Which of the crystals that contain nitrogen reaches a target band gap

The question is which of 11 crystals that contain nitrogen has a band gap of 0.654 eV, within 0.100 eV. To answer it, the band gap is calculated with LDA in Quantum ESPRESSO, one candidate after the other. Structural relaxation was done beforehand, with PBEsol. The candidates and their known values of the mean atomic mass are given below.

```
candidate     structure  mean atomic mass (u)
Ba3BiN         P6_3/mmc                 127.0
Ge3N4            P6_3/m                  39.1
HfSi4GeN8           I-4                  34.0
HfTiWN3            Imm2                  75.4
Ge2SiN4             R3m                  32.8
ScAlN2              R3m                  25.0
HfTiN2           P4/mmm                  63.6
LiSi2N3          Cmc2_1                  17.5
ScAlInN3             Cm                  38.1
AlGa2N3            Imm2                  34.7
Rb2Ti2Cu2PN3       Fmm2                  46.7
```

The choice here is guided by earlier results for crystals that contain nitrogen: a higher mean atomic mass mostly comes with a smaller band gap.

Calculating Ge2SiN4 first gives a band gap of 1.848 eV. This is too high, so a crystal with a higher mean atomic mass is tried next: HfTiN2, whose mean atomic mass is 63.6 u. It gives 0.000 eV. A linear estimate from the last two results places the target near a mean atomic mass of 52.7 u. The closest remaining candidate is Rb2Ti2Cu2PN3 (46.7 u), which yields 0.584 eV. That matches the target of 0.654 eV, so this is the crystal that was sought.